Search over share of K replaced by Na for a given mean nearest-neighbour distance of K3SbO4 (P2/c)

The aim is to find the share of K replaced by Na at which the mean nearest-neighbour distance of K3SbO4 (P2/c) reaches 2.124 Å, to within 0.005 Å. This is answered with PBEsol calculations in VASP 6.6.1. The set of permitted settings is limited to 0, 16.7, 50, 83.3 and 100 %, and any run must use one of these.

Run one is made at 16.7 % and gives 2.208 Å. This is above the target, and a single run does not show which way to move, so a second run is made at 50 %. It gives 2.173 Å. On a linear estimate from the two most recent runs, the target lies near 97 %. A run at 100 %, the nearest available setting, gives 2.113 Å. The last two points, joined by a straight line, meet the target at around 91 %. Taking the nearest available setting, 83.3 %, the result is 2.137 Å. None of the available settings gives a result within tolerance. The nearest is 100 %, at 2.113 Å. The target, 2.124 Å, lies between the results for the neighbouring settings 83.3 % and 100 %, and a straight line between these reaches it at about 92 %.

For reference, the runs are summarised below in the sequence in which they were made.

| share replaced (%) | mean nearest-neighbour distance (Å) |
|---|---|
| 16.7 | 2.208 |
| 50 | 2.173 |
| 100 | 2.113 |
| 83.3 | 2.137 |